For 10 crystals of space group P4/mmm, the question is which one reaches a volume per atom of 13.7 Å³ within 0.3 Å³. One candidate after another is calculated with PBE, using VASP 6.6.1.

Listed below is the mean atomic mass of each candidate, known before the search.

```
candidate   mean atomic mass (u)
Mn2Si5                        36
LiGe2BiO6                     46
SnPbTe2                      145
Al5RhWMo                      65
TiAlIr2                      115
Tm4Al16Fe3                    55
Y2TiAlO6                      35
CsScNb2O7                     43
Ni2PdRuSi8                    46
CrWO6                         41
```

For crystals of space group P4/mmm, earlier results indicate that the volume per atom is mostly larger where the mean atomic mass is higher. This trend guides the choice.

The search starts with Al5RhWMo, whose volume per atom is found to be 15.1 Å³. Too high a result leads to Tm4Al16Fe3, a candidate with a lower mean atomic mass (55 u). The calculation gives 17.4 Å³. Contrary to the rule of thumb, Tm4Al16Fe3 gives a value further from the target, which shows that the mean atomic mass is not the only factor. Further candidates are calculated. Since the result exceeds the target, the next candidate is Mn2Si5, with a lower mean atomic mass of 36 u. Its result is 13.6 Å³. The result matches the target of 13.7 Å³ within the tolerance, so this is the crystal that was looked for.